Target: a maximum zone-centre phonon frequency without LO shift of 399 cm⁻¹ for MoTeS (single layer), within 1 cm⁻¹. The setting varied is biaxial strain in its plane, and the maximum zone-centre phonon frequency without LO shift is calculated with PBE using GPAW. Runs are available only at -2, -1, 0, +1 and +2 %.

At 0 %, the starting point, the result is 403 cm⁻¹.

That is too high, and one run does not show which way to go. A second run at +1 % gives 398 cm⁻¹.

The result meets the target (399 cm⁻¹) within tolerance. Search complete.

For reference, interpolation gives about +0.80 % as the setting for exactly 399 cm⁻¹.